# A target minimum direct gap among crystals of space group R-3m that contain oxygen

Which of 8 crystals of space group R-3m that contain oxygen has a minimum direct gap of 3.69 eV, within 0.10 eV? The minimum direct gap is calculated for one candidate at a time with rSCAN in VASP 6.6.1. The crystal structures had been relaxed beforehand with a different method, PBEsol.

The table below lists the mean atomic masses of the candidates, which are already known.

| candidate | mean atomic mass (u) |
|---|---|
| MgZnO2 | 30 |
| NaInO2 | 42 |
| AlCuO2 | 31 |
| LiAlO2 | 16 |
| MgO | 20 |
| CsTe2O6 | 54 |
| YZnPO | 50 |
| Zr3HfO8 | 48 |

Among crystals of space group R-3m that contain oxygen, a higher mean atomic mass has in earlier results mostly gone together with a smaller minimum direct gap. The search draws on this tendency.

The search starts with AlCuO2. The result is 2.91 eV. Since the value is too low, the next candidate should have a lower mean atomic mass. For MgZnO2 (30 u), the result is 3.67 eV. This lies within the tolerance. This crystal is the one that was sought.